Volume per atom of Mg2Zn3O5 (Cm) as a function of share of Zn replaced by Cd

For Mg2Zn3O5 (Cm), we look for the share of Zn replaced by Cd that gives a volume per atom of 13.074 Å³ within 0.100 Å³. The volume per atom is calculated with MACE-MPA-0, using MACE. Runs can be done at 0, 33.3, 66.7 and 100 %, and at no other setting.

The first run, at 0 %, gives 12.307 Å³.

The result of the first run, made at the edge of the range of settings, was below the target. This leaves settings on one side only. Of these, 66.7 % is run next, with the result 13.956 Å³.

A straight line through the last two runs reaches the target at about 31 %. The nearest available setting is 33.3 %, and it gives 13.105 Å³.

This result is within the tolerance, and the search ends after three runs.

All runs from this section are collected in the following table, in the order they were carried out.

```
share replaced (%)  volume per atom (Å³)
0                                 12.307
66.7                              13.956
33.3                              13.105
```